Our task is to find the biaxial strain in the (001) plane that brings the mean nearest-neighbour distance of NaIn (Fd-3m) to 3.2350 Å, within 0.0010 Å. Each trial is a calculation with MACE-MPA-0, run in MACE 0.3.16. Runs can only be made at -1.2, 0, +1.2 and +2.4 %.

At +2.4 %, the starting point, the value comes out as 3.2461 Å.

Here the result is too high. Since stretching a crystal usually moves its atoms apart, we can tell where to look rather than guess. The next run uses 0 %, and it yields 3.2263 Å.

Following the straight line through the last two runs leads to about +1.1 %. So the next run is at +1.2 %, which yields 3.2349 Å.

That is close enough to 3.2350 Å, and we can stop here.

Here are all the runs from this text, set out in order. The first row is the first run made.

| strain (%) | mean nearest-neighbour distance (Å) |
|---|---|
| 2.4 | 3.2461 |
| 0 | 3.2263 |
| 1.2 | 3.2349 |